Memo: biaxial strain in the (001) plane needed to reach a target density for Zr3TiN4 (P4/mmm)

Target: a density of 6.61 g/cm³ for Zr3TiN4 (P4/mmm), within 0.01 g/cm³. The setting varied is biaxial strain in the (001) plane, and the density is calculated with PBE using the unnamed plane-wave code. Only the following settings can be checked: -0.75, 0, +0.75 and +1.5 %.

Starting at 0 % yields 6.76 g/cm³. Current result: too high. It is known that stretching a crystal usually lowers its density. That points to +0.75 %, which gives 6.69 g/cm³. The next setting comes from a straight line through the last two runs, which hits the target at roughly +1.61 %. Nearest available is +1.5 %, with 6.61 g/cm³. Since this is within tolerance, the search ends after three runs.